The task is to find which of 12 crystals of three elements has a density of states near the Fermi level of 0.42 states/eV per atom, to within 0.02 states/eV per atom. We work through the candidates one by one. The calculations use PBE in Quantum ESPRESSO. The structures used here come from an earlier relaxation with rev-vdW-DF2. The mean atomic mass of each candidate is already known. It is listed below.

| candidate | structure | mean atomic mass (u) |
|---|---|---|
| GaAuH4 | Cmmm | 45.1 |
| TiReSe4 | P-6m2 | 91.7 |
| CdSiS2 | P-6m2 | 51.2 |
| CdSiSe2 | P-6m2 | 74.6 |
| CdSnTe2 | P-6m2 | 121.6 |
| TiReTe4 | P-6m2 | 124.1 |
| MnPTe3 | C2/m | 93.7 |
| WSnSe4 | P-6m2 | 103.1 |
| Ge2SeS3 | P3m1 | 53.4 |
| GePb3C6 | R3m | 76.6 |
| WSn2S6 | P-3m1 | 68.2 |
| BeSiAs2 | P-6m2 | 46.7 |

The choice was guided by earlier results for crystals of three elements. In that group, those with a higher mean atomic mass mostly have a higher density of states near the Fermi level. For CdSiSe2, the first candidate, we get 0.25 states/eV per atom. The result is below the target. The next candidate should have a higher mean atomic mass. We choose MnPTe3, at 93.7 u. It gives 0.42 states/eV per atom. That matches the target of 0.42 states/eV per atom within the tolerance. The search ends with this crystal.